Using PBE0 in VASP 6.6.1, we look for the strain along [0001] under uniaxial stress that brings the band gap of GaAlN2 (P3m1) to 4.621 eV, with a tolerance of 0.020 eV. The structures used here come from an earlier relaxation with PBEsol. The available settings are limited to 0, +1, +2 and +3 %.

The first calculation is done at +2 %. It comes out at 4.732 eV. That is too high, and a single run doesn't tell us which way to go, so a second run is made at +1 %. It gives 4.841 eV.

A linear estimate from the last two runs points to about +3.0 %. The nearest setting we can use is +3 %, and it gives 4.615 eV. The result falls within the tolerance, so the search is finished after three runs.